We looked for the share of Si replaced by Cd at which the distance to the site's neighbours of CoSi2 (fluorite) comes to 2.55 Å, give or take 0.01 Å. All runs were done with PET-OMat-S in UPET. The available runs cover 0, 6.25, 12.5 and 25 %, and nothing in between or beyond.

Starting at 6.25 %, we get 2.48 Å. This is too low. A single run can't tell us which way to move, so the next run is at 12.5 %, giving 2.52 Å.

That moved toward the target but fell short, so we continue to 25 % and get 2.56 Å. This lands within the tolerance around the target of 2.55 Å, so no further runs are needed.